To find which of 11 crystals that contain gallium reaches an effective hole mass of 0.609 mₑ, to within 0.020 mₑ, the candidates go through LDA calculations in SIESTA one at a time. These calculations start from structures that had already been relaxed with PBE.

Each candidate's band gap has been calculated before. The values are as follows.

| candidate | band gap (eV) |
|---|---|
| GaAlAs2 (R3m) | 0.6 |
| AlGa4InN6 (Cm) | 1.6 |
| AlGaAsP (R3m) | 1.0 |
| AlGa3InN5 (R3m) | 0.9 |
| AlGaSbAs (Cm) | 0.3 |
| Ga3As2P (P3m1) | 0.4 |
| AlGaInP3 (P3m1) | 0.9 |
| Ga5InP6 (Cm) | 1.0 |
| Ga3BP4 (P-43m) | 1.1 |
| Al2GaBN4 (Cm) | 3.3 |
| ScAl2GaO6 (R3) | 4.3 |

Earlier results for crystals that contain gallium show that those with a larger band gap mostly have a larger effective hole mass. This guides the choice of the next candidate.

We begin with AlGaAsP. Its effective hole mass comes out as 0.201 mₑ. Since the result is too low, the search turns to AlGa4InN6, whose band gap is larger at 1.6 eV. Its result is 0.444 mₑ. That is too low, so the next candidate should have a larger band gap: Al2GaBN4, at 3.3 eV. It gives 0.621 mₑ. That is close enough to the target to end the search, after three runs, with this crystal.